For NbP (I4_1md), the share of P replaced by As is sought that gives a mean nearest-neighbour distance of 2.552 Å, with a tolerance of 0.004 Å. All runs use PBEsol in the unnamed plane-wave code. Only the settings 0, 25, 50, 75 and 100 % are available for the calculations.

Starting at 25 %, the calculation yields 2.526 Å. The value falls short of the target, and one run does not show which way to go, so 50 % is tried next. It gives 2.545 Å. Not far enough yet. The next setting, 75 %, lies further in the same direction and returns 2.565 Å. The target of 2.552 Å falls between the results for 50 % and 75 %, which are neighbouring settings, and no available setting lies between them. Both results miss the tolerance. The better of the two is 50 %, with 2.545 Å, and a straight-line estimate puts the target at about 59 %.